### A crystal with the target electron affinity among films with (11-20) faces that contain sulfur

Among 12 films with (11-20) faces that contain sulfur, I searched for one with an electron affinity of 3.70 eV, to within 0.03 eV, calculating candidates one by one with PBEsol in Quantum ESPRESSO 7.5. From earlier calculations I already have the band gap for every candidate, listed below.

```
candidate          crystal structure                   film  band gap (eV)
LiScS2(11-20)                  P-6m2                 13.0 Å            1.4
Cd5Te2SeS2(11-20)                R3m                  8.7 Å            1.4
Zn5Se2S3(11-20)                  R3m                  5.8 Å            2.4
Sc2SeSO(11-20)                P6_3mc                  5.3 Å            1.5
Li2In2S3O(11-20)                   –  8 Å, O at the surface            2.4
Pb2SeS(11-20)                   P3m1                  5.0 Å            1.7
Hg2TeS(11-20)                    R3m                  4.4 Å            1.2
CdPbS2(11-20)                   R-3m                  8.0 Å            1.3
MgHg2SeS2(11-20)                P3m1                  4.2 Å            2.3
ZnGaPS(11-20)                    R3m                  7.6 Å            1.9
Hg5Se2S3(11-20)                  R3m                  4.2 Å            1.3
CdHgSeS(11-20)                   R3m                  8.5 Å            1.0
```

Among films with (11-20) faces that contain sulfur, a larger band gap has mostly gone with a smaller electron affinity in earlier results, so I let that guide which candidate to try.

The first candidate is Sc2SeSO(11-20), and its electron affinity comes out as 3.60 eV. The result is too low. Next is LiScS2(11-20), whose band gap is smaller at 1.4 eV, and it gives 3.71 eV. That matches the target of 3.70 eV, so the search ends here after two runs.